The question here is at which pressure the lattice parameter c of SrMgH4 (Cmc2_1) reaches 5.2847 Å, within 0.0200 Å. We answer it with PBE calculations in SIESTA. The settings available for a run are 0, 2, 4 and 6 GPa, and nothing in between.

The first run, at 0 GPa, gives 5.5963 Å. The result so far is too high. Since pressure usually shortens the lattice parameters, the next run moves to 4 GPa, which gives 5.3776 Å. A straight line through the last two runs reaches the target at about 5.7 GPa. The nearest available setting is 6 GPa, which gives 5.2859 Å. This meets the target within the tolerance. The search took three runs in total.

The table below lists every run described above, in the order they were carried out.

| pressure (GPa) | c (Å) |
|---|---|
| 0 | 5.5963 |
| 4 | 5.3776 |
| 6 | 5.2859 |